Which strain along [100] under uniaxial stress gives CaCo2O4 (Pnma) the desired volume per atom

Target: a volume per atom of 9.195 Å³ for CaCo2O4 (Pnma), within 0.005 Å³. Setting: strain along [100] under uniaxial stress. Method: PBEsol in VASP 6.6.1. Calculations are available only at -1, -0.5, 0, +0.5 and +1 %.

A first run at 0 % yields 9.168 Å³.

Because stretching a crystal usually gives it more volume, a result that is too low points to +0.5 %. That setting gives 9.192 Å³.

The tolerance is met, and the search ends here.